The aim is to find which of 14 crystals of space group R3m that contain platinum has a degree of spin polarisation near the Fermi level of 60.94 %, within 2.00 %. The degree of spin polarisation near the Fermi level is calculated with PBE in VASP, one candidate at a time.

The mean atomic mass is already known for each candidate and is listed in the following table.

```
candidate   mean atomic mass (u)
Fe2Co3Pt3                  109.2
Co3Ni2Pt3                  109.9
Ni2Pd2Pt3                  130.8
VCrCd2Pt2                  119.7
Co3Cu2Pt3                  111.1
Fe3Ni3Pt                    77.0
CrCd2NiPt2                 120.9
Co2Cu2Pt                    88.0
Fe2CoPt                     91.4
CoNi2Pt                     92.8
Ni2PdPt                    104.7
CrCd2FePt2                 120.5
MnCrCd2Pt2                 120.3
FeNi2Pt                     92.1
```

Among crystals of space group R3m that contain platinum, a higher mean atomic mass has mostly gone together with a lower degree of spin polarisation near the Fermi level in earlier results, and the search uses this as a guide.

For CrCd2FePt2, the first candidate, the result is 10.67 %.

As the result falls short of the target, we turn to a crystal with a lower mean atomic mass, namely Fe3Ni3Pt (77.0 u), which yields 64.79 %.

The value is above the target. The next candidate therefore has a higher mean atomic mass: Fe2CoPt, at 91.4 u, gives 60.60 %.

This crystal is therefore the one that was looked for, and the search ends here.